The Young's modulus of YB2 (P6/mmm) is to be brought to 552 GPa, within 10 GPa, by adjusting the share of Y replaced by Hf. Each run is a PBEsol calculation in VASP. Only the settings 0, 33.3, 66.7 and 100 % may be used for the runs.

The initial run is made at 100 % and gives 577 GPa.

At the extreme setting used first, the value was too high. This leaves only the settings on one side to be tried. The run at 66.7 % gives 512 GPa. The search ends without a setting within the tolerance. Neighbouring settings 66.7 % and 100 % give results on either side of 552 GPa. Of these, 100 % is closer, with 577 GPa. Interpolating linearly places the target at about 87 %.